On the dependence of the density of HgSe (zinc blende) on biaxial strain in the (111) plane

The question taken up next concerns HgSe (zinc blende): which biaxial strain in the (111) plane gives it a density of 7.99 g/cm³, to within 0.02 g/cm³? It is settled by calculations with PET-MAD-S 1.6 in UPET 0.3.1. Calculations are available at -2.4, -1.2, 0, +1.2 and +2.4 % and at no other settings.

At 0 %, the starting point, the result is 7.79 g/cm³. With the current result too low, the next step follows from the fact that stretching a crystal usually lowers its density. That step is -1.2 %, and its value is 7.88 g/cm³. The linear estimate from the last two runs is about -2.7 %, and the nearest available setting, -2.4 %, yields 7.99 g/cm³. That is close enough to the target of 7.99 g/cm³, so no further run is needed.